Question: which of 12 crystals of three elements reaches an effective electron mass of 0.136 mₑ, within 0.020 mₑ? I compute candidates one by one using PBEsol+D3 in SIESTA. Structures had been relaxed with PBE prior to these runs.

For each candidate, the band gap is already known from earlier calculations:

```
candidate,structure,band gap (eV)
BaCO3,Pnma,4.274
Zn5Te2S3,R3m,0.348
MgSiN2,Pna2_1,3.989
SrCO3,Pnma,4.520
Si3Ge3N8,R3,2.857
Mg4Zn3O7,R3m,2.259
CaCO3,Pnma,4.579
MgCd4Se5,R3m,0.733
Al5GaN6,P31m,3.689
MgSiO3,R32,4.675
AlGa3P4,Amm2,1.444
Zn6SeS5,P3m1,1.623
```

Within crystals of three elements, earlier results link a larger band gap to a larger effective electron mass in most cases. I let this steer the search.

First, Si3Ge3N8: 0.370 mₑ.

The result is above the target. Next is Zn6SeS5, whose band gap is smaller at 1.623 eV. It gives 0.149 mₑ.

That puts it within the tolerance of the target, so this is the crystal sought, found after two runs.